The question is which pressure gives Ba2TiSnO6 (Fm-3m) a density of 6.853 g/cm³, within 0.020 g/cm³. It is answered by calculations with PBEsol, carried out in VASP. Calculations are available only at the following settings: 0, 3, 6 and 9 GPa.

Starting at 0 GPa, the result is 6.729 g/cm³. The next run uses 6 GPa and gives 6.959 g/cm³. This choice follows from the value so far being too low, since pressure raises the density.

On a straight line through the two latest runs, the target falls at about 3.2 GPa. At 3 GPa, the nearest setting, the value is 6.847 g/cm³. This value is acceptable, being within the tolerance, and the search concludes with three runs in all.

The following table gives each of these runs in turn, in the order in which they were carried out.

| pressure (GPa) | density (g/cm³) |
|---|---|
| 0 | 6.729 |
| 6 | 6.959 |
| 3 | 6.847 |